We searched among 11 crystals of space group R-3m that contain nitrogen for one with a density of states near the Fermi level of 0.269 states/eV per atom, within 0.010 states/eV per atom, calculating the density of states near the Fermi level of one candidate at a time with r2SCAN+rVV10 in VASP 6.6.1.

Before any runs were made, the mean atomic mass of every candidate was available, and the table listed it.

| candidate | mean atomic mass (u) |
|---|---|
| TiNb3N4 | 47.83 |
| Sr2N | 63.08 |
| Zr3TaN4 | 63.83 |
| TiWN2 | 64.93 |
| Ca2N | 31.39 |
| Ba2N | 96.22 |
| Mo2N | 68.64 |
| TaV3N4 | 48.73 |
| TaNb3N4 | 64.46 |
| TaMo3N4 | 65.60 |
| TaNb4N5 | 62.26 |

Earlier data on crystals of space group R-3m that contain nitrogen showed a higher mean atomic mass mostly paired with a higher density of states near the Fermi level. The next candidate was chosen with this in mind. The search started with TaNb3N4. Its density of states near the Fermi level was 0.455 states/eV per atom. Being too high, the result led to the choice of TiNb3N4, a crystal with a lower mean atomic mass of 47.83 u, which yielded 0.439 states/eV per atom. Since the last result was too high, a candidate with a lower mean atomic mass was taken. For Ca2N (31.39 u), 0.267 states/eV per atom was obtained. The value was close enough to 0.269 states/eV per atom, and the search stopped with this crystal.